At which pressure does the band gap of Al2Ga3BN6 (Cm) come to 3.81 eV, within 0.01 eV? Calculations with rSCAN in GPAW answer the question. All structures use geometries that PBEsol relaxed beforehand. Runs exist only at the following settings: 0, 2, 4 and 6 GPa.

The first run, at 0 GPa, gives 3.61 eV. A value that is too low at the outermost setting leaves only one direction open. The search therefore tries 4 GPa next and obtains 3.75 eV. From a linear estimate through the last two points, the target lies near 5.7 GPa. We take 6 GPa, the nearest setting, and get 3.81 eV. This value falls within the tolerance of the target, so the search ends here after three runs.